A target formation energy among crystals that contain tellurium

Among 11 crystals that contain tellurium, we look for one with a formation energy of -1.17 eV/atom, to within 0.03 eV/atom. Each candidate is calculated in turn, with vdW-DF-cx in SIESTA.

The table below gives the mean atomic mass of each candidate, which is known beforehand.

| candidate | mean atomic mass (u) |
|---|---|
| TaMoTe4 (Pm) | 131.2 |
| Hf2TiTe6 (P-3m1) | 130.0 |
| Sc3SbTe6 (R3m) | 102.2 |
| Bi2Te (P-3m1) | 181.9 |
| ScGe2SbTe5 (P3m1) | 105.6 |
| In4TeSeS2 (Cm) | 91.2 |
| Pt3Te2Se4 (P3m1) | 128.5 |
| Ga4TeSe3 (P3m1) | 80.4 |
| Na2V3TeS6 (P-62m) | 43.2 |
| NbWTe3S (P3m1) | 115.3 |
| Mg2Hg3Te4Se (R3m) | 124.0 |

The choice is guided by earlier results for crystals that contain tellurium, in which those with a higher mean atomic mass mostly have a higher formation energy.

The first candidate is Hf2TiTe6, and its formation energy comes out as -0.80 eV/atom.

That is too high, so next we take a crystal with a lower mean atomic mass: In4TeSeS2, whose mean atomic mass is 91.2 u. It gives -0.51 eV/atom.

The result for In4TeSeS2 moved away from the target, against the rule of thumb, so the mean atomic mass is not all that counts. We carry on with the search. Since the result is above the target, we pick Na2V3TeS6, with a lower mean atomic mass of 43.2 u. Result: -1.18 eV/atom.

So this is the crystal we wanted, and the search ends here.